The aim here is to find the pressure at which GeSb2Te3Se (Imm2) has a volume per atom of 29.93 Å³, give or take 0.20 Å³, using calculations with PET-OMat-S in UPET 0.3.1. The choice is limited, as the calculations can be carried out only at 0, 1, 2 and 3 GPa.

At 0 GPa, the starting point, the result is 32.60 Å³. At this point the value is too high. It is well established that pressure lowers the volume per atom, so 1 GPa is the sensible next step. It gives 31.15 Å³.

The linear estimate from the two latest runs is about 1.8 GPa. Running at 2 GPa, the nearest possible setting, gives 30.06 Å³. That is within the tolerance, so the search stops here.